# Search of crystals that contain bromine for a crystal of given mean nearest-neighbour distance

The aim is to find, among 12 crystals that contain bromine, a crystal with a mean nearest-neighbour distance of 2.43 Å, to within 0.04 Å. Each candidate is calculated in turn with PBEsol in SIESTA. Known values of the mean atomic mass for the candidates:

```json
[
  {"candidate": "NaSnBr2Cl (P4/mmm)", "mean atomic mass (u)": 67.4},
  {"candidate": "Cs2CuPbBr6 (Fm-3m)", "mean atomic mass (u)": 101.6},
  {"candidate": "RbAg3IBrCl2 (P4/mmm)", "mean atomic mass (u)": 85.8},
  {"candidate": "Ca2PBr (R-3m)", "mean atomic mass (u)": 47.8},
  {"candidate": "Y2PBr2Cl (P4/mmm)", "mean atomic mass (u)": 67.3},
  {"candidate": "NaLi5CdBr8 (Immm)", "mean atomic mass (u)": 54.0},
  {"candidate": "CsCaBr3 (cubic perovskite)", "mean atomic mass (u)": 82.5},
  {"candidate": "Li4H3BrO3 (P2_1/m)", "mean atomic mass (u)": 14.4},
  {"candidate": "NaAlBrN (R3m)", "mean atomic mass (u)": 36.0},
  {"candidate": "Na4AgBr2Cl3 (Immm)", "mean atomic mass (u)": 46.6},
  {"candidate": "Cs2NaYBr6 (Fm-3m)", "mean atomic mass (u)": 85.7},
  {"candidate": "Cu2BrCl (R-3m)", "mean atomic mass (u)": 60.6}
]
```

Earlier results for crystals that contain bromine show that those with a higher mean atomic mass mostly have a larger mean nearest-neighbour distance. I use this to guide the choice.

The search begins with Ca2PBr, with a mean nearest-neighbour distance of 2.89 Å. The result is above the target. Next is Li4H3BrO3, whose mean atomic mass is lower at 14.4 u. It gives 1.47 Å. A straight line through the last two results puts the target at a mean atomic mass of about 37.0 u. Of those left, NaAlBrN comes nearest (36.0 u), and it gives 2.12 Å. From a straight line through the two latest results, the target lies near a mean atomic mass of 46.3 u. Na4AgBr2Cl3, with 46.6 u, is closest and gives 2.80 Å. Outcome: no match. By my results and the rule guiding the search, the wanted mean atomic mass lies between 36.0 u and 46.6 u. None of the candidates I have not yet tried falls inside those bounds. The closest was NaAlBrN, at 2.12 Å.